We look for the biaxial strain in the (010) plane at which WMo3N4 (P2/m) has a mean nearest-neighbour distance of 2.165 Å. A deviation of up to 0.002 Å is accepted. Each run is an r2SCAN calculation with the unnamed plane-wave code. Runs are only possible at -1.2, 0, +1.2 and +2.4 %.

We start at +1.2 %. The result is 2.179 Å. The search stands at a value that is too high. It is known that stretching a crystal usually moves its atoms apart. Following that, the next setting is −1.2 %. It gives 2.153 Å. Drawing a straight line through the last two results gives about −0.1 %. The next run is at 0 %, the nearest option. The result is 2.166 Å. The result falls within the tolerance. The search is done, with three runs in total.